# Worked example: which of the crystals that contain sulfur has the wanted mean nearest-neighbour distance

Problem: which of 11 crystals that contain sulfur has a mean nearest-neighbour distance of 2.47 Å, within 0.02 Å? We calculate the mean nearest-neighbour distance one candidate at a time, with PBE in GPAW.

We already have the mean atomic mass for each crystal. It is shown in the table.

```
candidate          structure  mean atomic mass (u)
CdHgSeS                  R3m                106.01
NaMoS3      cubic perovskite                 43.02
Ni2TeCS2                P2_1                 53.52
Zn2SeS                 P-4m2                 60.45
Cu3AgRu2S6              C2/m                 57.75
KRe2S6                 Fd-3m                 67.10
MgCdTeS                 P3m1                 74.09
CdHg3S4                P-43m                105.30
GaCuSeS           I2_12_12_1                 61.08
Cd6Te2SeS3              P31m                 92.07
ZnBeS2                  P3m1                 34.63
```

Earlier results for crystals that contain sulfur show a trend. Those with a higher mean atomic mass mostly have a larger mean nearest-neighbour distance. We use this to guide the choice.

First we take ZnBeS2. Its mean nearest-neighbour distance is 2.18 Å. The result falls short of the target. The next candidate should have a higher mean atomic mass. We take KRe2S6, whose mean atomic mass is 67.10 u, and obtain 2.50 Å. A linear estimate from the last two results suggests a mean atomic mass of about 64.06 u. Among those left, GaCuSeS is nearest, at 61.08 u. Its result is 2.36 Å. Consider the range that the search rule and the earlier results allow. The wanted mean atomic mass lies between 61.08 u and 67.10 u. We check the untried candidates against this range. None of them falls inside it. The best result remains 2.50 Å, obtained for KRe2S6.